In this part I wanted to find out at which share of Zr replaced by Sc the shear modulus of ZrB2 (P6/mmm) reaches 233.09 GPa, within 2.00 GPa. To answer this I ran calculations with PBEsol in Quantum ESPRESSO 7.5. Only 0, 33.3, 66.7 and 100 % could be used as settings in my runs.

My first run, at 0 %, gave 240.84 GPa.

The starting setting was already at the limit of the range, and the value was too high, so only one direction was left to search. The run with 66.7 % gave 221.06 GPa.

A linear estimate from the last two runs put the target at about 26 %. I could not use that value exactly, so I ran 33.3 % instead and obtained 233.86 GPa.

Because this result is within the tolerance of the target, I did not need any further runs.